Question: which of 9 crystals with the Heusler structure has a Young's modulus of 159.60 GPa, within 6.00 GPa? We calculate the Young's modulus with PBEsol in VASP 6.6.1, one candidate at a time.

Earlier calculations give the volume per atom for each candidate, as follows.

| candidate | volume per atom (Å³) |
|---|---|
| ZrInNi2 | 15.123 |
| AlNi2W | 12.508 |
| NaLi2Sb | 19.430 |
| Al2NiCu | 12.246 |
| LiAg2Sn | 17.547 |
| HfNi2Sn | 14.846 |
| TaAlFe2 | 12.484 |
| HfVMn2 | 13.214 |
| TiV2W | 14.332 |

Earlier results for crystals with the Heusler structure show that those with a larger volume per atom mostly have a lower Young's modulus. That guides the choice here.

NaLi2Sb first. Its Young's modulus is 58.78 GPa.

The result is below the target, so we move to a smaller volume per atom. LiAg2Sn has 17.547 Å³ and gives 58.04 GPa.

The result for LiAg2Sn moved away from the target, against the rule of thumb. So the volume per atom is not all that counts. The search goes on. Since that is too low, we pick a crystal with a smaller volume per atom, namely HfNi2Sn at 14.846 Å³. It gives 149.77 GPa.

Join the last two results with a straight line and the target falls at a volume per atom near 14.557 Å³. We take TiV2W, with 14.332 Å³, and get 154.45 GPa.

That settles it. This crystal is the one looked for.